We look for the share of Bi replaced by As that brings the band gap of Ca4Bi2O (I4/mmm) to 0.85 eV within 0.02 eV, using PBEsol in SIESTA. The structures come from a prior relaxation with r2SCAN. Runs are possible at 0, 25, 50, 75 and 100 %, and at no other setting.

The search begins at 75 %, which gives 1.19 eV. This exceeds the target, and one point cannot tell the direction. A second run at 25 % gives 1.00 eV.

The value approaches the target without reaching it, so we run at 0 %. The result is 0.86 eV. That is close enough to the target 0.85 eV, and the search ends. It takes three runs in total.